Tuning the density of CoRuSi4 (P4/mmm) by pressure

Target: a density of 5.94 g/cm³ within 0.02 g/cm³ for CoRuSi4 (P4/mmm). Variable: pressure. Calculations: r2SCAN, the unnamed code. Given: calculations can be carried out at 0, 4, 8 and 16 GPa and at no intermediate or further setting.

At 0 GPa, the first run gives 5.54 g/cm³. It is known that pressure raises the density. With the value too low, the search moves to 4 GPa, which gives 5.65 g/cm³.

By a straight line through the last two points, the target lies at about 14.5 GPa. Next run at 16 GPa, the nearest possible setting, gives 5.94 g/cm³. The result lies within the tolerance around the target 5.94 g/cm³. The search stops after three runs.